Strain along [010] under uniaxial stress as a control parameter for the transverse strain of TiNbV2O8 (P2/m)

Aim of this experiment: find the strain along [010] under uniaxial stress that brings the transverse strain of TiNbV2O8 (P2/m) to 0.6 % (tolerance 0.1 %). Method: PBEsol, as implemented in VASP. In this protocol, the allowed settings are fixed to -2, -1, +1 and +2 %. Intermediate settings cannot be run.

Run 1 is made at +2 %. Result: -0.7 %. Known from physics: a crystal that is stretched in one direction usually shrinks across it. With the current value too low, the search moves to +1 % and obtains -0.3 %. The last two runs, joined by a straight line, point to roughly -1.2 %. At -1 %, the nearest setting available, the result is 0.3 %. A straight line through the two latest points gives about -2.0 %. We run the nearest available setting, -2 %, and get 0.6 %. Since this value is within the tolerance, we stop here, after four runs.

The table that follows records each run in turn, in the order of execution.

```
strain (%)	transverse strain (%)
2	-0.7
1	-0.3
-1	0.3
-2	0.6
```